One of 12 crystals of four elements is wanted whose Debye temperature is 338 K within 10 K. The Debye temperature comes from PET-OMAD-S runs in UPET, one crystal per run. Earlier calculations give the following mean nearest-neighbour distances for the candidates.

```
candidate           mean nearest-neighbour distance (Å)
Hf2TaC2N (P3m1)                                   2.232
Al3NiRhRu (P4mm)                                  2.527
NbRuCN (P-6m2)                                    2.029
ZrTi2NbSi8 (Pm)                                   2.506
Zn2Si2AsP3 (C2)                                   2.290
Ag3Ir3W4Mo2 (Pm)                                  2.699
NaLiNb2O6 (R3)                                    1.963
InAg3Au3Sn (P-6m2)                                2.907
Al6SbAs3P2 (Cm)                                   2.422
Ti2TaPd3Ge3 (Amm2)                                2.539
K3La2YTe6 (C2/m)                                  3.198
Hg6Te3Se2S (P3m1)                                 2.679
```

Among crystals of four elements, a larger mean nearest-neighbour distance has mostly gone with a lower Debye temperature in earlier results, and the search uses this. Hg6Te3Se2S comes first and gives 133 K. The result is below the target. We move to a smaller mean nearest-neighbour distance and take Hf2TaC2N (2.232 Å), which gives 506 K. A straight line through the last two results gives a target mean nearest-neighbour distance of about 2.433 Å. Al6SbAs3P2, at 2.422 Å, is the closest one left and yields 378 K. From the last two results, a linear estimate puts the target near a mean nearest-neighbour distance of 2.481 Å. The next candidate is therefore ZrTi2NbSi8, with 2.506 Å. It gives 596 K. The result for ZrTi2NbSi8 moved away from the target, against the rule of thumb, so the mean nearest-neighbour distance is not all that matters. Since that is too high, Ti2TaPd3Ge3, with a larger mean nearest-neighbour distance of 2.539 Å, is next. Result: 339 K. This is the crystal that was looked for. Total: five runs.